Using PBEsol in VASP, we calculate the longitudinal speed of sound of candidates from a set of 11 crystals of space group R3m, one at a time, until one lies within 0.200 km/s of 9.449 km/s. We start from the volume per atom of each candidate, which earlier calculations provide. The table shows the values.

| candidate | volume per atom (Å³) |
|---|---|
| RbBrO3 | 17.64 |
| In5As2P3 | 26.50 |
| Al4PN3 | 12.37 |
| BaSrIN | 28.50 |
| InAlN2 | 12.89 |
| MgSiN2 | 10.85 |
| RbClO3 | 17.27 |
| ScZnInO4 | 12.60 |
| MgSe | 26.15 |
| CdPb3Te2Se2 | 29.16 |
| Ga3B2P5 | 16.53 |

Earlier results for crystals of space group R3m show that those with a larger volume per atom mostly have a lower longitudinal speed of sound. We use this to guide the choice. We start with RbClO3, which gives 3.030 km/s. Too low. We pick MgSiN2, whose volume per atom is smaller at 10.85 Å³, and obtain 9.334 km/s. This is the crystal we were looking for, so the search stops here.